**Selecting from films with (110) faces by surface energy**

Exercise: search 13 films with (110) faces for a surface energy of 0.43 J/m². The tolerance is 0.08 J/m². We calculate one candidate at a time with PBEsol in VASP.

The table lists the mean nearest-neighbour distance of each candidate. These values come from earlier calculations.

```
candidate       crystal structure    film  mean nearest-neighbour distance (Å)
NiPd(110)                  P4/mmm   5.6 Å                                2.538
ZnCo2Sn(110)               P4/mmm   6.4 Å                                2.490
MgGeAs2(110)                I-42d   4.2 Å                                2.395
Sc4AlN5(110)               I4/mmm   6.6 Å                                2.109
BP(110)               zinc blende   9.6 Å                                1.924
In6Sn(110)                   C2/m   9.7 Å                                3.133
Ni(110)                       fcc   3.7 Å                                2.319
ZrHfSi2(110)               P4/mmm  13.3 Å                                2.630
ScAuSn(110)          half-Heusler  11.3 Å                                2.740
Ag3IBr2(110)               I4/mmm   8.7 Å                                2.808
SnSb(110)               rock salt   4.3 Å                                2.897
HfCoIrSi2(110)               Cmme   7.1 Å                                2.331
CaGeN2(110)                 I-42d   3.8 Å                                1.910
```

For films with (110) faces, earlier results link the mean nearest-neighbour distance to the surface energy. A larger mean nearest-neighbour distance mostly comes with a lower surface energy. The search follows this trend.

A first calculation for HfCoIrSi2(110) yields a surface energy of 2.27 J/m².

That value is too high. A larger mean nearest-neighbour distance should help, so we try In6Sn(110) (3.133 Å). The result is 0.45 J/m².

That is close enough to 0.43 J/m². This crystal is our answer.